The goal is the biaxial strain in the (0001) plane at which InAs (wurtzite) has a volume per atom of 27.78 Å³, to within 0.05 Å³. Each run uses GFN1-xTB in tblite. Runs are possible only at -3, -2, -1 and 0 %.

We start at 0 % and get 28.12 Å³. Current value: too high. Because stretching a crystal usually gives it more volume, we move to -1 %. Result: 27.79 Å³. This is within the tolerance. The search ends.